The target is a Debye temperature of 902.57 K for ScN (rock salt), within 10.00 K, and the variable to adjust is the share of Sc replaced by Al. Each run was a calculation with PET-OMAD-S in UPET. In practice, runs were possible at the following settings and no others: 0, 50, 75 and 100 %.

The search began with a run at 50 %, giving 981.90 K.

This is too high, and one run does not show which way to go, so a second run was made at 0 %. It gives 896.12 K.

As this falls within the tolerance, no further runs were needed.